The search covers 12 crystals that contain bismuth. Maximum zone-centre phonon frequency without LO shift is calculated successively with MACE-MPA-0 in MACE until a value within 20.00 cm⁻¹ of 636.06 cm⁻¹ is found. The volume per atom of each candidate is known from earlier calculations:

\begin{tabular}{lr}
\hline
candidate & volume per atom (Å³) \\
\hline
AlInBiP (P3m1) & 28.315 \\
BiAsO4 (I-4) & 23.403 \\
Cu3BiTe4 (I-42m) & 29.491 \\
Bi2Sb2Te5Se (Cm) & 34.533 \\
LiCuBi2S6 (R3) & 21.721 \\
InCu2BiO4 (P2/m) & 15.742 \\
YMnBi2 (I4/mmm) & 25.864 \\
CoBiSO2 (P4mm) & 15.991 \\
Ba2BiAsO6 (Fm-3m) & 15.075 \\
LiReBiSb (I4/mmm) & 22.255 \\
BiPSe2O2 (Cmmm) & 19.424 \\
ScBiTeO2 (I4mm) & 18.568 \\
\hline
\end{tabular}

Earlier results for crystals that contain bismuth show that those with a larger volume per atom mostly have a lower maximum zone-centre phonon frequency without LO shift. This guides the choice of candidates.

1. The search starts with AlInBiP, which gives 346.81 cm⁻¹.
2. This is too low, so a crystal with a smaller volume per atom is next: BiPSe2O2, with 19.424 Å³. It gives 643.07 cm⁻¹.

This is the crystal being searched for, and the search ends.